We want the strain along [111] under uniaxial stress that brings the volume per atom of PbO2 (Pa-3) to 13.49 Å³, to within 0.01 Å³. Calculations with PBEsol in SIESTA 5.4.2 are used to find it. Calculations are available only at the following settings: 0, +1, +2 and +3 %.

Our first setting is 0 %. The result is 13.44 Å³. The next run uses +1 %. It was chosen because the value so far is too low and because stretching a crystal usually gives it more volume. The result is 13.49 Å³. With that, the target is reached within the tolerance and the workflow stops.